The following runs, performed with MACE-MPA-0 in MACE 0.3.16, seek the biaxial strain in the (100) plane that brings the volume per atom of VMo2Si6 (Fmmm) to 13.96 Å³, with a tolerance of 0.05 Å³. Calculations are available only at the following settings: -1.5, 0, +1.5 and +3 %.

The initial setting is 0 %, and the corresponding result is 13.32 Å³.

So far the result is too low. It is known that stretching a crystal usually gives it more volume. The search therefore moves to +3 %, which yields 13.96 Å³.

The result is within the tolerance, so no further run is needed. In total, two runs were made.